## Finding a crystal with a target density among crystals that contain sulfur

Among 14 crystals that contain sulfur, I looked for one with a density of 4.76 g/cm³ (within 0.20 g/cm³), calculating candidates one by one with rev-vdW-DF2 in CP2K. The candidates and their known mean atomic masses are as follows.

\begin{tabular}{lrr}
\hline
candidate & structure & mean atomic mass (u) \\
\hline
HfTeS & P3m1 & 112.72 \\
YS & rock salt & 60.48 \\
Sn2TeS & P4/mmm & 99.27 \\
MgPb2SeS2 & P-3m1 & 96.97 \\
ReSeS & P6\_3mc & 99.08 \\
LiGaS2 & I-42d & 35.20 \\
SnSeS & Pm & 76.58 \\
Sn2Se3S & P3m1 & 84.40 \\
HgS & wurtzite & 116.33 \\
Ge2Sn2TeSe4S3 & P3m1 & 76.86 \\
NaNbS2 & P6\_3/mmc & 45.00 \\
W4Se5S3 & P3m1 & 102.20 \\
AuBiS2 & P3m1 & 117.52 \\
Sn2SeS & Pmn2\_1 & 87.11 \\
\hline
\end{tabular}

Earlier results for crystals that contain sulfur show that those with a higher mean atomic mass mostly also have a higher density, and this is used to guide the choice of candidates.

1. For the first candidate, Sn2TeS, the density comes out as 5.49 g/cm³.
2. The value is too high. Moving to a lower mean atomic mass, the next candidate was Sn2Se3S, with 84.40 u, and it gave 5.39 g/cm³.
3. That is too high, so the next candidate should have a lower mean atomic mass: SnSeS, at 76.58 u. It gave 5.02 g/cm³.
4. Since the result is above the target, I chose a crystal with a lower mean atomic mass, namely YS (60.48 u), which gave 4.82 g/cm³.

This is the crystal in question, and the search ends after four runs.